The question is which pressure gives AlRh (CsCl type) a mean nearest-neighbour distance of 2.5526 Å, allowing a deviation of 0.0010 Å. I answer it with SIESTA, at the LDA level. Calculations can be done at 0, 1.5, 3 and 6 GPa and at no other settings.

A first calculation at 0 GPa yields 2.5584 Å.

The value so far is too high. Since pressure usually brings the atoms closer together, I move to 1.5 GPa, which gives 2.5527 Å.

This is within the tolerance, so I stop here.